## Searching films with (100) faces for a wanted electron affinity

The question is which of 9 films with (100) faces has an electron affinity of 4.613 eV, within 0.080 eV. The electron affinity is calculated for one candidate at a time with TPSS in VASP. Before these calculations, all structures were relaxed with PBEsol. Earlier calculations provide the band gap for all candidates, listed here.

| candidate | crystal structure | film | band gap (eV) |
|---|---|---|---|
| SnSiO4(100) | Pmn2_1 | 8.9 Å | 0.71 |
| MgSiN2(100) | Pna2_1 | 13.2 Å | 2.40 |
| Ga2InN3(100) | Cmc2_1 | 9.9 Å | 1.29 |
| Al3Ga2As3P2(100) | Imm2 | 7.9 Å | 1.13 |
| AlPO4(100) | I-4 | 10.1 Å | 4.28 |
| ZnCl2(100) | Pna2_1 | 6.4 Å | 4.76 |
| ZrTiO4(100) | Pmma | 7.8 Å | 2.52 |
| HgCdTe2(100) | Pmn2_1 | 6.9 Å | 1.60 |
| Ga3In2As4P(100) | I-4m2 | 6.1 Å | 0.23 |

For films with (100) faces, earlier results suggest that a larger band gap mostly goes with a smaller electron affinity, and the choice of candidates follows this.

The first candidate is HgCdTe2(100), and its electron affinity comes out as 3.683 eV. That is too low, so the next candidate should have a smaller band gap: Ga3In2As4P(100), with 0.23 eV. It gives 4.657 eV. With this, the crystal that meets the target of 4.613 eV is found, and the search ends.